## Tuning the lattice parameter a of LiFeF4 (I4_1/amd) through the pressure

Sought is the pressure at which LiFeF4 (I4_1/amd) has a lattice parameter a of 6.218 Å (within 0.008 Å). Calculations with SevenNet-0 in SevenNet are used for this. No settings other than 0, 2.5, 5 and 7.5 GPa are accessible for the runs.

At 0 GPa, a value of 6.371 Å is found in the first run.

It is known that pressure usually shortens the lattice parameters. With the current value too high, the search was therefore moved to 2.5 GPa, which gave 6.308 Å.

A straight line through the last two runs reaches the target at about 6.1 GPa. The nearest available setting, 5 GPa, gives 6.256 Å.

About 6.8 GPa is obtained as a linear estimate from the last two runs. 7.5 GPa is the nearest setting available, and 6.213 Å is found there.

The result lies close enough to the target, and no further runs are needed. In total, four runs were made.